# Which of the crystals of space group Fmm2 that contain boron has the wanted density of states near the Fermi level?

Task: among 13 crystals of space group Fmm2 that contain boron, find one with a density of states near the Fermi level of 0.62 states/eV per atom, within 0.02 states/eV per atom. Each candidate is calculated separately with PBE in VASP 6.6.1.

Before starting, look at the mean nearest-neighbour distance of the candidates, which earlier calculations provide:

\begin{tabular}{lr}
\hline
candidate & mean nearest-neighbour distance (Å) \\
\hline
Mn3CoB2 & 2.1295 \\
CoPd3B2 & 2.2735 \\
Fe2NiPtB2 & 2.1991 \\
Fe3CoB2 & 2.1356 \\
Fe2CoNiB2 & 2.1338 \\
Fe2NiRuB2 & 2.1872 \\
FePd3B2 & 2.2943 \\
Co3NiB2 & 2.1201 \\
MnFe2NiB2 & 2.1496 \\
FeNi3B2 & 2.1330 \\
FeCoNi2B2 & 2.1298 \\
FeCo3B2 & 2.1276 \\
CoNi3B2 & 2.1245 \\
\hline
\end{tabular}

Earlier results for crystals of space group Fmm2 that contain boron show that those with a larger mean nearest-neighbour distance mostly have a lower density of states near the Fermi level, and this guides the choice.

1. The search begins with Fe2NiPtB2, whose density of states near the Fermi level is 0.71 states/eV per atom.
2. Too high. A larger mean nearest-neighbour distance is needed, so CoPd3B2 (2.2735 Å) is next, giving 0.62 states/eV per atom.

The search among the candidates therefore ends with this crystal, whose result lies within the tolerance.